We searched 11 crystals that contain tantalum for one with a mean nearest-neighbour distance of 2.604 Å (within 0.020 Å). Candidates were calculated one after another with PBEsol in Quantum ESPRESSO 7.5.

The candidates and their already known mean atomic masses were as follows.

```
candidate    structure  mean atomic mass (u)
NaTaO3            Pnma                    50
TaSiGe          P3_212                    94
LiTaCu2Se4       P-42m                    79
ScTaN2        P6_3/mmc                    63
Ta6CuAu           Pm-3                   168
TaNbO4          Pmn2_1                    56
Ti2Ta4NbVB8       C2/m                    66
Ta3V7Ge6         P-62m                    83
Li2TaNbO6          R-3                    38
TaNbO4          P2_1/c                    56
TiTaWN3          P-62m                    76
```

Earlier results had shown that, for crystals that contain tantalum, the mean atomic mass and mean nearest-neighbour distance mostly rise together, a higher mean atomic mass going with a larger mean nearest-neighbour distance. This informed the choice.

The first candidate was TiTaWN3, and its mean nearest-neighbour distance came out as 2.047 Å.

Since the result was too low, we chose TaSiGe, with a higher mean atomic mass (94 u). Its result was 2.608 Å.

This crystal met 2.604 Å, which ended the search after two runs.